Searching among crystals of space group P-4m2 for a chosen maximum zone-centre phonon frequency without LO shift

Which of 15 crystals of space group P-4m2 has a maximum zone-centre phonon frequency without LO shift of 683.5 cm⁻¹, within 20.0 cm⁻¹? To answer this, PBE calculations are run in CP2K on one candidate after another. The following table collects the volume per atom of every candidate, taken from earlier calculations.

| candidate | volume per atom (Å³) |
|---|---|
| InAlSb2 | 33.328 |
| ZrTiPd2Sn2 | 21.222 |
| In2SbP | 31.486 |
| InBN2 | 10.291 |
| GaInP2 | 23.758 |
| GeSn2C | 22.938 |
| Al2Ga2Sb3P | 27.842 |
| GaAlSb2 | 30.332 |
| HfGeO4 | 10.883 |
| Si3Sn | 23.948 |
| NbSiC2 | 12.457 |
| AlInP2 | 23.580 |
| Al2SbAs | 26.882 |
| ZrHf3O8 | 11.266 |
| Ti2Pt2SiGe | 17.541 |

Among crystals of space group P-4m2, earlier results show that those with a larger volume per atom mostly have a lower maximum zone-centre phonon frequency without LO shift. This trend guided the choice of candidates.

The search begins with InBN2, for which the calculation gives 865.9 cm⁻¹.

With the result too high, ZrTiPd2Sn2 is chosen next for its larger volume per atom of 21.222 Å³. It gives 213.0 cm⁻¹.

A linear estimate from the two most recent results places the target near a volume per atom of 13.345 Å³. Among the crystals left, NbSiC2, with 12.457 Å³, is closest and yields 689.8 cm⁻¹.

The result agrees with the target of 683.5 cm⁻¹ within the tolerance, and the search among the crystals ends here.